### Matching a wanted band gap within a set of crystals that contain oxygen

The target is a band gap of 4.637 eV, within 0.200 eV. There are 13 crystals that contain oxygen to choose from. Each is calculated in turn with PBE in Quantum ESPRESSO. The crystal structures were relaxed beforehand with another method, PBEsol.

The following table lists the candidates with their mean atomic mass, known beforehand.

| candidate | structure | mean atomic mass (u) |
|---|---|---|
| SrMnO3 | I4/mcm | 38.1 |
| Ba2VSbO6 | Fm-3m | 54.3 |
| MgGeO3 | R32 | 29.0 |
| VMnS2O2 | Pm | 33.7 |
| GaInO3 | R32 | 46.5 |
| K2Zn2O3 | P2_1/c | 36.7 |
| AgBiO3 | R-3 | 73.0 |
| TaNb2WO8 | Pmmm | 56.5 |
| Zr2SiGeO8 | I-4 | 34.3 |
| SnSiO4 | I4_1md | 35.1 |
| SrMgZrHfO6 | Pmm2 | 47.8 |
| HfNbO4 | P2_1 | 55.9 |
| ScPO4 | I4_1/amd | 23.3 |

Among crystals that contain oxygen, a higher mean atomic mass mostly goes with a smaller band gap. This follows from earlier results and guides the search.

TaNb2WO8 is the first candidate. It gives 0.000 eV.

The value falls short of the target. MgGeO3, whose mean atomic mass is lower at 29.0 u, is calculated next. It gives 3.062 eV.

Too low. A crystal with a lower mean atomic mass is next. ScPO4 has 23.3 u and gives 4.716 eV.

This is the crystal we were looking for. No more candidates are needed.